Candidates among crystals that contain molybdenum for a required minimum direct gap

For 12 crystals that contain molybdenum, the minimum direct gap is computed one by one with rev-vdW-DF2 using VASP 6.6.1, until a value of 2.35 eV within 0.07 eV is found.

The volume per atom of each candidate is known from earlier calculations and is listed in the following table.

| candidate | volume per atom (Å³) |
|---|---|
| WMoTe4 (Cm) | 25.585 |
| W2Mo2TeSe7 (Pm) | 21.244 |
| MoSiN2F4 (Amm2) | 15.173 |
| WMoTe4 (Pmmn) | 25.424 |
| WMoTeSe3 (C2/m) | 21.786 |
| Mo4Te3Se5 (Pm) | 22.429 |
| Mo2TeSeS2 (P3m1) | 20.245 |
| CrMoSe4 (P-6m2) | 19.679 |
| Mo4Te7S (Pm) | 24.494 |
| ZrMo2O8 (C2/m) | 15.038 |
| W2Mo2Te5S3 (Pm) | 22.472 |
| WMoO6 (Pmn2_1) | 12.740 |

The choice is guided by earlier results for crystals that contain molybdenum, in which the minimum direct gap is mostly smaller where the volume per atom is larger. For Mo2TeSeS2, the first candidate, a minimum direct gap of 1.20 eV is calculated. Too low a value calls for a smaller volume per atom, and ZrMo2O8, with 15.038 Å³, is calculated next, yielding 3.03 eV. As the value lies above the target, CrMoSe4 is selected, having a larger volume per atom of 19.679 Å³. It gives 0.59 eV. A straight line through the last two results puts the target at a volume per atom of about 16.331 Å³. Of the candidates left, MoSiN2F4 comes nearest, at 15.173 Å³. It gives 2.36 eV. This crystal is accordingly taken as the one that was looked for, and no further crystals are examined.